Setting the band gap of CrSiTe3 (single layer): a search over biaxial strain in its plane

At which biaxial strain in its plane does the band gap of CrSiTe3 (single layer) reach 1.178 eV, within 0.010 eV? This is answered with HSE06 calculations in VASP. All crystal structures come from a prior relaxation with PBE. Runs are available only at 0, +1, +2 and +3 %.

The first run, at 0 %, gives 1.086 eV. The first run used the setting at one end of the range, and its value came out too low. That leaves only the settings on one side, so +1 % is tried next. It gives 1.181 eV. The result lies within tolerance. Total: two runs. By interpolation, the value 1.178 eV is reached at about +0.97 %.